Crystals that contain chlorine: selection by Debye temperature

This report covers a search among 13 crystals that contain chlorine for a Debye temperature of 219.2 K within 7.0 K. Each candidate is calculated separately with MACE-MPA-0 in MACE 0.3.16. The mean atomic mass is already known for all candidates and is listed as follows.

```
candidate	structure	mean atomic mass (u)
LiCrAsCl	P3m1	42
SnPbBiSbCl2O4	Cm	79
Na4ClF3	Pm-3m	23
CsSnCl3	cubic perovskite	72
Na2ClF	P4/mmm	25
ZnSnCl6	R-3	50
CsKSnCl6	F-43m	56
In2PCl	Pmn2_1	74
CuCl	wurtzite	49
Li6NiCl8	Fm-3m	26
LaYBr3Cl3	P-6	72
Na4Cl3F	Pm-3m	27
ZnPbCl6	R-3	61
```

The choice of candidates follows a trend seen earlier for crystals that contain chlorine. Where the mean atomic mass is higher, the Debye temperature is mostly lower.

The search begins with CsKSnCl6, for which the result is 132.9 K.

Since the result is below target, Na4Cl3F is chosen for its lower mean atomic mass of 27 u. It gives 319.9 K.

The last two results, joined by a straight line, point to a mean atomic mass of roughly 43 u. Next: LiCrAsCl (42 u), result 276.7 K.

This is too high, so a crystal with a higher mean atomic mass is next: ZnSnCl6, with 50 u. It gives 221.8 K.

This is the crystal that was looked for, and the search ends.